## A search over crystals of space group P-43m for a given band gap

Which of 10 crystals of space group P-43m has a band gap of 1.044 eV, within 0.040 eV? The band gap is calculated for one candidate at a time, with PBE in Quantum ESPRESSO. For each candidate, the formation energy has already been calculated. These values are collected in the following table.

```
candidate    formation energy (eV/atom)
V4Co3Ni5Sn4                       -0.06
GaIn3Sb4                          -0.13
Zn3CdSe4                          -0.67
In4SbP3                           -0.17
NaLi7O4                           -1.70
VCu3S4                            -0.62
Mg3Cu3As4                         -0.15
Zn3Hg3P4                           0.24
LiZnN                             -0.21
Hf4Ni4Si3Ge                       -0.77
```

The choice is guided by earlier results for crystals of space group P-43m, which show that those with a higher formation energy mostly have a smaller band gap.

1. The first candidate is NaLi7O4, and its band gap comes out as 4.442 eV.
2. Too high. We move to a higher formation energy and take LiZnN, whose formation energy is -0.21 eV/atom. The result is 0.760 eV.
3. The result falls short of the target. The next candidate therefore has a lower formation energy: VCu3S4 (-0.62 eV/atom), which gives 1.019 eV.

The result falls within the tolerance, and the search among the crystals stops here after three runs.